**A wanted elastic constant C33 sought among crystals that contain gallium**

Which of 10 crystals that contain gallium has an elastic constant C33 of 239.6 GPa, within 7.0 GPa, is determined with SevenNet-l3i5+D3(BJ) in SevenNet, the elastic constant C33 being calculated for one candidate at a time.

Earlier calculations give the following values of the formation energy for the candidates.

| candidate | structure | formation energy (eV/atom) |
|---|---|---|
| Al2GaInN4 | P-42m | -0.87 |
| Sr3TaGa3Si2O14 | P321 | -2.74 |
| CaLiGaAs2 | P3m1 | -0.80 |
| BaGaBH2O3 | P6_3/m | -1.74 |
| Ga2InSb3 | P6_3mc | -0.05 |
| Y2GaInN4 | P-42m | -0.84 |
| GaInSe2 | P6_3mc | -0.49 |
| YGa2InO6 | P-3m1 | -2.28 |
| Ga2CS | R3m | -0.14 |
| GaAlN2 | P3m1 | -1.07 |

For crystals that contain gallium, a higher formation energy has mostly been found together with a lower elastic constant C33. The next candidate is chosen on this basis. For GaInSe2, taken first, the elastic constant C33 is found to be 42.0 GPa. This is too low, so a crystal with a lower formation energy is taken next: YGa2InO6, with -2.28 eV/atom. It gives 244.9 GPa. This crystal is therefore the one sought, and the search is ended.